The share of S replaced by Cl is sought at which W3Se2S4 (Cm) has a lattice parameter a of 12.533 Å within 0.010 Å. Each run is a SevenNet-0+D3(BJ) calculation in SevenNet 0.13.0. The choice of setting is restricted to 0, 5, 8.33 and 12.5 %.

Starting at 8.33 % gives 12.602 Å. The value is too high. With only one run, the direction is unknown, so 12.5 % is tried next and gives 12.705 Å. A straight line through the last two runs reaches the target at about 5.5 %. The nearest available setting, 5 %, gives 12.535 Å. The target 12.533 Å is met within the tolerance, which ends the search after three runs.

Below, the same runs appear in the order in which they were carried out.

```
share replaced (%)   a (Å)
8.33                12.602
12.5                12.705
5                   12.535
```